I want to find the strain along [110] under uniaxial stress at which AlInCu2Te4 (I-4) has a volume per atom of 27.85 Å³, within 0.03 Å³. For this I use PBEsol in GPAW. Keep in mind that the only settings I am able to compute are -2.4, -1.2, 0, +1.2 and +2.4 %.

I begin at 0 %, which gives 28.12 Å³. I have a value that is too high. Because stretching a crystal usually gives it more volume, the next setting to try is −2.4 %, and it yields 27.85 Å³. That meets the target 27.85 Å³ within the tolerance, and I stop.